# Effective electron mass as the selection criterion among crystals that contain germanium

Among 14 crystals that contain germanium, one with an effective electron mass of 1.26 mₑ, within 0.04 mₑ, was sought. Candidates were calculated one after another with PBEsol in Quantum ESPRESSO.

Earlier calculations had already given the band gap for every candidate. These values are shown in the table.

```
candidate,band gap (eV)
Si3GeAs4O2 (P1),0.70
Sc2SiGeO7 (Cm),4.49
CaGeN2 (R-3m),0.77
Hf3Si2Ge2SnO16 (P1),3.67
Si3Ge2 (R3m),0.32
ZrSiGeSnO8 (I-4),2.70
Ti3GeO8 (Immm),1.39
Ti3GeO8 (R3m),3.55
Ti3GeO8 (P2/m),1.59
GeSnO4 (I4_1md),1.07
K2GePbO4 (C2),2.81
GeSb2O6 (P-31m),1.43
Cs3Rb3Au2Ge8 (Pmm2),0.75
HfGeO3 (R3m),3.56
```

The search drew on earlier results for crystals that contain germanium, in which a larger band gap mostly coincided with a larger effective electron mass.

The first candidate was GeSb2O6, with a calculated effective electron mass of 0.47 mₑ. Below target, so the search moved to a larger band gap: Ti3GeO8 (R3m) (3.55 eV) gave 1.29 mₑ. The result for Ti3GeO8 (R3m), 1.29 mₑ, met the target of 1.26 mₑ. The search ended after two runs.